Which of 15 crystals of space group R3 has a degree of spin polarisation near the Fermi level of 26 %, within 4 %? The degree of spin polarisation near the Fermi level is calculated for one candidate at a time, with PBEsol in the unnamed plane-wave code.

The following table lists the candidates together with their volume per atom, taken from earlier calculations.

```
candidate  volume per atom (Å³)
AlFe2BiO6                  10.5
TiFe2BiO6                  11.5
CrCo3Si4                   11.0
CrFe3Si4                   11.0
TiCr3S6                    15.8
Co3RuSi4                   11.2
CrIr3Si4                   13.1
Fe3TeO6                    10.8
ScTiAl2O6                   9.6
FeRuBi2O6                  12.1
CrRu3Si4                   12.6
ScAl2RuO6                   9.7
TiAl3O6                     9.1
TiCr3O6                     9.5
Ti2MnFeO6                  10.1
```

In the earlier results for crystals of space group R3, the degree of spin polarisation near the Fermi level was mostly lower for crystals whose volume per atom is larger. This trend guided the order in which candidates were examined.

CrIr3Si4 is calculated first. A degree of spin polarisation near the Fermi level of 17 % is obtained. Since the value is too low, a candidate with a smaller volume per atom is chosen. FeRuBi2O6 (12.1 Å³) gives 28 %. The target 26 % is thereby met, so this crystal was taken as the one looked for.